The aim was to find the biaxial strain in the (001) plane at which WSi2 (I4/mmm) has a density of 10.070 g/cm³, to within 0.010 g/cm³, using PBEsol calculations in GPAW. Calculations are available only at -1.5, -1, -0.5 and 0 %, so the answer is limited to these settings.

At 0 %, the starting point, the result is 9.905 g/cm³. The value so far is too low, and since stretching a crystal usually lowers its density, the next run moved to -0.5 %, which gave 9.986 g/cm³.

The last two runs, joined by a straight line, suggest roughly -1.02 %, and the nearest setting we could use, -1 %, yields 10.067 g/cm³. The result falls within the tolerance, so no further runs are needed. In total the search took three runs.